At what biaxial strain in the (100) plane is the density of CsRbSn2Br6 (P4/mmm) equal to 3.717 g/cm³, within 0.010 g/cm³? We settle this with r2SCAN calculations in VASP. In this set of calculations, runs are possible at 0, +1, +2 and +3 % and nowhere in between.

A first run at 0 % comes out at 3.918 g/cm³. We are too high at the moment. Recall that stretching a crystal usually lowers its density. Following that, we try +1 % next, which gives 3.851 g/cm³. Going by a straight line through the two latest runs, the target sits at about +3.0 %. We run at +3 % and obtain 3.722 g/cm³. This lands close enough to 3.717 g/cm³, and we stop.